Calculations with PBE in GPAW were used to determine the pressure at which Ga2O3 (R-3c) attains a band gap of 2.843 eV, within 0.010 eV. For the geometries, we relied on an earlier relaxation with PBEsol. Only the settings 0, 1.5, 3 and 6 GPa are accessible in the present set of runs.

At 0 GPa, the initial calculation yields 2.812 eV. 1.5 GPa was tried next, because the first run, made at the end of the range of settings, gave a value that was too low and left candidates on one side only. It gave 2.883 eV. Linear interpolation between the results for the adjacent settings 0 GPa and 1.5 GPa reaches the target of 2.843 eV at about 0.7 GPa, but no available setting lies there. Both results fall outside the tolerance, and the closer one, 2.812 eV, belongs to 0 GPa.